Finding the pressure that gives SbTe3 (R3m) a chosen Fermi velocity

This search looks for the pressure that gives SbTe3 (R3m) a Fermi velocity of 8.127 ×10⁵ m/s ± 0.040 ×10⁵ m/s. The runs are made with PBEsol in GPAW. The available settings are limited to 0, 2, 4 and 8 GPa.

At 0 GPa, the first calculation gives 7.851 ×10⁵ m/s. At the extreme setting of the first run, the value is too low. This leaves settings on one side only. The search moves to 2 GPa. It gives 8.043 ×10⁵ m/s. The result is still short of the target, though it moved the right way. The next run, at 8 GPa, gives 9.176 ×10⁵ m/s. Since the target falls between the values at 2 GPa and 8 GPa, a run at 4 GPa follows. It gives 8.261 ×10⁵ m/s. The search ends without a match. Between the neighbouring settings 2 GPa and 4 GPa, the results bracket 8.127 ×10⁵ m/s. Neither is close enough. The best is 2 GPa, with 8.043 ×10⁵ m/s. A straight line puts the target at about 2.8 GPa.

Each run above appears in the table below. The rows follow the order of the runs.

| pressure (GPa) | mean Fermi velocity (×10⁵ m/s) |
|---|---|
| 0 | 7.851 |
| 2 | 8.043 |
| 8 | 9.176 |
| 4 | 8.261 |